**Screening crystals of space group P-4m2 by band gap**

Among 12 crystals of space group P-4m2, I look for one with a band gap of 0.6 eV, allowing 0.1 eV either way. Each candidate is calculated separately with PBEsol in FLEUR MaX-R8.1. For the structures themselves I relied on a prior relaxation with PBE. The following list shows the mean atomic mass of all candidates, which is available before the search begins.

| candidate | mean atomic mass (u) |
|---|---|
| SiPbC2 | 64.83 |
| LiTlSnSb2 | 114.71 |
| LaTaO4 | 63.98 |
| Rb3K3Cu2O2 | 53.28 |
| TaAlO4 | 45.32 |
| MnFeCo3Ni3 | 57.96 |
| FeCoNi3Pt3 | 109.51 |
| ScTaO4 | 48.32 |
| In2SbP | 95.59 |
| YTaO4 | 55.64 |
| La2FeMoPb2 | 140.67 |
| ScNbO4 | 33.64 |

Earlier results for crystals of space group P-4m2 show that those with a higher mean atomic mass mostly have a smaller band gap. I use this to guide my choice.

For MnFeCo3Ni3, the first crystal I calculate, the result is 0.0 eV. The result lies below the target. Next I take TaAlO4, with a lower mean atomic mass of 45.32 u, and obtain 3.0 eV. From the last two results, a straight line suggests a mean atomic mass near 55.43 u. I take YTaO4, the nearest of those left at 55.64 u, and obtain 2.4 eV. My three runs did not turn up the crystal I was after. Judging by the results and by the rule that steered the search, its mean atomic mass ought to lie between 55.64 u and 57.96 u. I have no untried candidate there, so I stop. The best I found was MnFeCo3Ni3, at 0.0 eV.